At what strain along [001] under uniaxial stress does the transverse strain of SnSe (rock salt) come to -0.059 %, within 0.010 %? Calculations with PBEsol in GPAW provide the answer. Only a fixed set of settings could be run, namely -1.5, -0.75, +0.75 and +1.5 %.

The starting point was -0.75 %, where the value came out as 0.053 %. The last result was too high, and because a crystal that is stretched in one direction usually shrinks across it, the following run used +0.75 %. It returned -0.052 %. This falls within the tolerance, and the search was complete.